We have 12 crystals of space group P-6m2 that contain palladium and want one whose density of states near the Fermi level is 1.10 states/eV per atom, give or take 0.03 states/eV per atom. The density of states near the Fermi level is calculated with FLEUR at the PBE level, one crystal at a time. These calculations start from crystal structures that had been relaxed with another method, namely PBEsol. The mean atomic mass is already known for all the candidates. It is listed below.

| candidate | mean atomic mass (u) |
|---|---|
| HfPd4Ge | 112.8 |
| Cu2PdSn | 88.1 |
| Pd4GePb | 117.6 |
| CoNi2Pd | 70.7 |
| Pd3Ge2 | 92.9 |
| TiPd4Ge | 91.0 |
| Pd2IrRuGe2 | 108.6 |
| Mn6PdRu | 67.1 |
| FeCo2Pd | 70.0 |
| Co3Pd | 70.8 |
| Pd4GeSn | 102.8 |
| NiPd2RuGe2 | 86.3 |

Among crystals of space group P-6m2 that contain palladium, a higher mean atomic mass has mostly gone with a lower density of states near the Fermi level in earlier results, and this helps us decide what to try next.

1. We start with NiPd2RuGe2, whose density of states near the Fermi level comes out as 0.55 states/eV per atom.
2. The result is below the target, so the next candidate should have a lower mean atomic mass. We choose Mn6PdRu, with 67.1 u, and get 1.09 states/eV per atom.

That falls within the tolerance, so the search among the crystals is complete.